**Matching a wanted Debye temperature among crystals that contain titanium**

The task is to find, among 9 crystals that contain titanium, one with a Debye temperature of 664 K within 10 K. The Debye temperature is calculated with r2SCAN in the unnamed plane-wave code, candidate by candidate. The table lists the volume per atom of each candidate as obtained in earlier calculations.

```
candidate,volume per atom (Å³)
TiPt3 (Cu3Au type),15.1
HfTiNi2Sn2 (Pmn2_1),18.0
TiNb2CN2 (P-6m2),10.7
TiGeO4 (Cmmm),9.9
HfTiC2 (P4/nmm),11.4
TiAgIr2 (P4/mmm),14.9
Sr3Ti2RuO9 (P-3m1),12.0
TiAl2Cu (P-6m2),14.8
TiMoN (P3m1),12.1
```

Earlier results show that for crystals that contain titanium the volume per atom and the Debye temperature mostly move in opposite directions: a larger volume per atom, a lower Debye temperature. The choice follows this rule.

We start with TiAgIr2. Its Debye temperature comes out as 370 K. Too low. We move to a smaller volume per atom and take TiGeO4 (9.9 Å³), which gives 785 K. A linear estimate from the last two results places the target near a volume per atom of 11.4 Å³. The closest remaining candidate is HfTiC2, at 11.4 Å³, which gives 665 K. This is the crystal that was looked for, and the search ends.